For Sc2PBr3 (P4/mmm), the task is to tune the share of Br replaced by Cl until the density is 3.1 g/cm³, within 0.1 g/cm³. Each setting is calculated with PET-MAD-S 1.6 in UPET. The setup allows runs at 0, 33.3, 66.7 and 100 % only, and nothing in between.

The search begins at 0 %, with a result of 3.9 g/cm³. The first run already used the setting at the end of the range, and its value came out too high. Only settings on one side remain, so the next run used 33.3 %, which gave 3.5 g/cm³. Drawing a straight line through the last two results puts the target at roughly 67 %. The next run was therefore at 66.7 %, the nearest available setting, and gives 3.1 g/cm³. This lies close enough to the target value of 3.1 g/cm³, so no further runs are needed.